The aim is to find the strain along [001] under uniaxial stress at which Al3Ga3As5N (Pm) has a uniaxial stress of 2.096 GPa, to within 0.300 GPa. Calculations use PBEsol in VASP. The available runs cover -2.4, -1.2, +1.2 and +2.4 % and no other settings.

We start at -2.4 % and obtain -3.158 GPa.

The current result is too low, and more stretching needs more tensile stress. The search accordingly continues with -1.2 % and obtains -1.529 GPa.

Drawing a straight line through the last two points gives about +1.5 %. The nearest setting we can use, +1.2 %, yields 1.430 GPa.

Going further in the same direction, the run at +2.4 % gives 2.760 GPa.

Neither +1.2 % nor +2.4 % meets the tolerance, although the target of 2.096 GPa lies between their results and the two settings are neighbours. The closest result is 2.760 GPa, from +2.4 %. Drawing a straight line between both results gives about +1.8 % for the target.